We seek the strain along a shortest lattice vector under uniaxial stress at which the electron affinity of WTeSe (single layer) comes to 3.577 eV, within 0.005 eV. Each run is a calculation with r2SCAN in the unnamed code. The settings open to calculation are -0.5, 0, +0.5 and +1 %.

We begin at 0 %. The result is 3.612 eV. The result lies above the target. A single run cannot reveal the trend, so the next run is at +1 %. The value there is 3.682 eV. A linear estimate from the last two runs puts the target near −0.50 %. We run at −0.5 %, the closest available setting, and obtain 3.577 eV. This meets the target of 3.577 eV within the tolerance. The search stops after three runs.

The table below lists all runs described above in the order in which they were made.

```
strain (%)  electron affinity (eV)
0                            3.612
1                            3.682
−0.5                         3.577
```